Finding the biaxial strain in the (111) plane that gives AlRu (CsCl type) a target Drude plasma energy

The aim is to find the biaxial strain in the (111) plane that brings the Drude plasma energy of AlRu (CsCl type) to 8.092 eV, within 0.010 eV. Each run is a PBEsol calculation in the unnamed plane-wave code. For reference, the available settings are -2.25, -1.5, -0.75 and 0 %, and no others.

The first run, at 0 %, gives 7.900 eV. Since the first run already used the outermost setting and fell short, only one side of the range is left to try. With -1.5 %, the value comes out at 8.055 eV.

The last step went the right way but not far enough, so the next run is at -2.25 %, further on. It gives 8.091 eV. This falls within the tolerance, so the search is complete.